Search among crystals that contain lanthanum for a chosen effective electron mass

This section describes a search among 8 crystals that contain lanthanum for an effective electron mass of 0.328 mₑ, within a tolerance of 0.050 mₑ. Each candidate was calculated in turn with WC as implemented in SIESTA. We did not relax the structures again. They had already been relaxed with PBE.

The table below gives the minimum direct gap for each candidate, as obtained in earlier calculations.

```
candidate,structure,minimum direct gap (eV)
LaYAl2O6,I-42m,3.600
LaAl2BiO6,R32,2.628
Ba2LaNbS6,C2/m,0.631
LaLuAl2O6,R32,4.815
LaScAl2O6,R32,3.783
La2LuYO6,P3m1,3.458
LaYSc2O6,Pm,3.384
LaTaPb2O6,R-3,2.721
```

In earlier results for crystals that contain lanthanum, the minimum direct gap and the effective electron mass mostly rise together, so that a larger minimum direct gap goes with a larger effective electron mass. We use this to pick candidates.

The search begins with LaYSc2O6. Its effective electron mass is 1.072 mₑ. This is too high, so the next candidate should have a smaller minimum direct gap. We chose LaAl2BiO6, with a minimum direct gap of 2.628 eV, which gives 0.317 mₑ. The search is complete: this is the crystal being looked for.